**Screening films with (100) faces for a target work function**

To find which of 11 films with (100) faces has a work function of 3.36 eV within 0.08 eV, I calculated the work function for one candidate at a time with optB88-vdW in CP2K 2026.2. Here are the mean nearest-neighbour distances of the candidates, taken from calculations done before:

| candidate | crystal structure | film | mean nearest-neighbour distance (Å) |
|---|---|---|---|
| Sr2Pb3(100) | P4/mbm | 8.4 Å | 3.2983 |
| Ni5Pd5Pt2Si5Ge3(100) | – | 8 Å, Pt at the surface | 2.3541 |
| ZrHf3Si4(100) | – | 14 Å, Zr at the surface | 2.5636 |
| SrSi2(100) | I4_1/amd | 6.6 Å | 2.6082 |
| NiPt2IrSi4(100) | – | 7 Å, Ni at the surface | 2.3362 |
| PdSi(100) | Pnma | 11.1 Å | 2.4415 |
| HfSi(100) | Pnma | 6.9 Å | 2.5541 |
| Hf3TiSi4(100) | – | 14 Å, Ti at the surface | 2.5503 |
| Pt2IrRuSi4(100) | – | 7 Å, Ru at the surface | 2.3708 |
| CoPt2IrSi4(100) | – | 7 Å, Co at the surface | 2.3068 |
| ZrSi(100) | Pnma | 10.4 Å | 2.5936 |

What helps in picking candidates is that, for films with (100) faces, earlier results mostly pair a larger mean nearest-neighbour distance with a smaller work function.

1. The first candidate is PdSi(100), and its work function comes out at 4.88 eV.
2. Too high. A larger mean nearest-neighbour distance should help, so SrSi2(100) is next, with a mean nearest-neighbour distance of 2.6082 Å, and it gives 3.75 eV.
3. We are above the target, so I chose Sr2Pb3(100), which has a larger mean nearest-neighbour distance (3.2983 Å). The calculation gives 3.42 eV.

So this crystal is the one, found after three runs.